## Screening of crystals that contain ruthenium for a given net spin moment per atom

This report covers a search among 11 crystals that contain ruthenium for a net spin moment per atom of 1.141 μB within 0.040 μB. Each candidate is calculated separately with PBEsol in the unnamed plane-wave code.

The candidates and their mean nearest-neighbour distances, as obtained in earlier calculations, are listed here.

```json
[
  {"candidate": "FeCoRuGe", "structure": "F-43m", "mean nearest-neighbour distance (Å)": 2.5105},
  {"candidate": "BaCaAlRuO6", "structure": "F-43m", "mean nearest-neighbour distance (Å)": 2.0755},
  {"candidate": "Fe2CoRu", "structure": "P4/mmm", "mean nearest-neighbour distance (Å)": 2.4555},
  {"candidate": "SrRuO3", "structure": "I4/mcm", "mean nearest-neighbour distance (Å)": 2.0837},
  {"candidate": "BaCaGaRuO6", "structure": "F-43m", "mean nearest-neighbour distance (Å)": 2.1090},
  {"candidate": "Co6Ru", "structure": "C2/m", "mean nearest-neighbour distance (Å)": 2.4386},
  {"candidate": "TiV2RuO8", "structure": "Cm", "mean nearest-neighbour distance (Å)": 1.8143},
  {"candidate": "Ba2TaRuO6", "structure": "Fm-3m", "mean nearest-neighbour distance (Å)": 2.1653},
  {"candidate": "Sr3ZrRuSnO9", "structure": "P3m1", "mean nearest-neighbour distance (Å)": 2.1512},
  {"candidate": "Ba2LaRuO6", "structure": "P-1", "mean nearest-neighbour distance (Å)": 2.1436},
  {"candidate": "Sr3ZrHfRuO9", "structure": "P3m1", "mean nearest-neighbour distance (Å)": 2.1646}
]
```

Earlier results for crystals that contain ruthenium show that those with a larger mean nearest-neighbour distance mostly have a larger net spin moment per atom. This guides the choice of candidates.

Run 1: Sr3ZrRuSnO9, 0.133 μB. This is too low, so a crystal with a larger mean nearest-neighbour distance is next: Fe2CoRu, with 2.4555 Å. It gives 1.844 μB. The result is too high. Ba2TaRuO6, with a smaller mean nearest-neighbour distance (2.1653 Å), follows and gives 0.099 μB. The value falls short of the target. Next is Co6Ru, which has a larger mean nearest-neighbour distance (2.4386 Å). Result: 1.148 μB. This is the crystal that was looked for, and the search ends.